The task is to find the strain along [001] under uniaxial stress at which FeH4Cl2O2 (C2/m) has a volume per atom of 11.69 Å³. A deviation of 0.01 Å³ is allowed. Each run uses PBEsol in VASP. The runs are limited to -1.5, 0, +1.5 and +3 %.

We begin with 0 %. This gives 11.77 Å³.

The result so far is too high. We know that stretching a crystal usually gives it more volume. So the next run uses -1.5 %. It gives 11.69 Å³.

The result agrees with 11.69 Å³ within the tolerance. The search ends after two runs.